For Ga2SbP (P-4m2), we search for the share of Sb replaced by As that gives a band gap of 1.5 eV within 0.1 eV. The calculations use r2SCAN in the unnamed code. The available settings are 0, 33.3, 66.7 and 100 %, and no others.

Our first run uses 0 % and returns 0.5 eV. A first result below the target at the outermost setting leaves only one direction open. The search therefore turns to 66.7 % and finds 1.1 eV. The last step goes the right way but not far enough, so we continue to 100 % and obtain 1.5 eV. This is close enough to the target of 1.5 eV, which ends the search after three runs.